## Searching crystals that contain boron for a wanted minimum direct gap

Here the candidates are 9 crystals that contain boron, and the target is a minimum direct gap of 5.159 eV within 0.100 eV. We compute it with r2SCAN in VASP for one crystal at a time. The mean nearest-neighbour distance of every candidate is already known from previous calculations. The values are collected here:

| candidate | structure | mean nearest-neighbour distance (Å) |
|---|---|---|
| Ca3BBr3N2 | R32 | 2.2202 |
| AlB2N3 | P3m1 | 1.5925 |
| B3AsP2 | P3m1 | 1.9726 |
| Sc2Al3BN6 | Cm | 1.8104 |
| GaB2PN2 | I-4m2 | 1.7824 |
| AlB2Sb3 | I-4m2 | 2.3765 |
| YScB2O6 | R-3 | 1.5448 |
| Al2BP3 | Imm2 | 2.1220 |
| B3SbAsP | Cm | 2.0295 |

Previous results for crystals that contain boron indicate that the minimum direct gap is mostly smaller when the mean nearest-neighbour distance is larger. That helps us choose among the candidates.

Our first candidate, GaB2PN2, gives 1.197 eV.

With the value too low, the next choice is YScB2O6, which has a smaller mean nearest-neighbour distance of 1.5448 Å and gives 5.168 eV.

The search ends here, since this is the crystal we wanted.